Finding the right share of In replaced by Al for a chosen transverse speed of sound in ScIn3O6 (R3)

We look for the share of In replaced by Al that gives ScIn3O6 (R3) a transverse speed of sound of 4.444 km/s, within 0.100 km/s. Each run is a PBEsol calculation in the unnamed plane-wave code. Runs were possible at a fixed set of settings only. These were 0, 33.3, 66.7 and 100 %.

At 0 %, the calculation gives 3.206 km/s.

The first run sat at one end of the range of settings, and its value was too low. That leaves only settings on one side. The next run uses 66.7 %. It gives 4.432 km/s. That meets the target of 4.444 km/s, so the search is over.